Finding the thickness of a film with (0001) faces that gives Na3Bi (P6_3/mmc) a chosen electron affinity

For Na3Bi (P6_3/mmc), we look for the thickness of a film with (0001) faces at which the electron affinity comes to 2.75 eV, within 0.01 eV. Each run is a calculation with PBEsol in GPAW. Calculations are available only at the following settings: 4.8, 9.6, 14.4 and 19.3 Å.

At 19.3 Å, the first calculation gives 2.81 eV. Since the first run already sat at one end of the range of settings and its value was too high, the remaining candidates all lie on one side of it. Of these, 9.6 Å comes next, and it gives 2.70 eV.

The target lies between the results at 9.6 Å and 19.3 Å, so the next run is at 14.4 Å, between the two. It gives 2.75 eV. The search therefore ends after three runs, since the result is within the tolerance.